Calculations with MACE-MPA-0 in MACE are used to determine the biaxial strain in the (0001) plane at which GaInN2 (P3m1) reaches a density of 5.974 g/cm³, allowing a deviation of 0.020 g/cm³. Calculations are available only at 0, +1.5, +3 and +4.5 %, so the answer can be given only in terms of these settings.

At +3 %, the initial run produces 6.090 g/cm³. It is established that stretching a crystal usually lowers its density. As the value found up to this point is too high, the search continued at +4.5 %, where the calculation gave 5.967 g/cm³. This lies within the tolerance of the target, and the search therefore ends here. Interpolation between the calculated points places the setting for exactly 5.974 g/cm³ at about +4.41 %.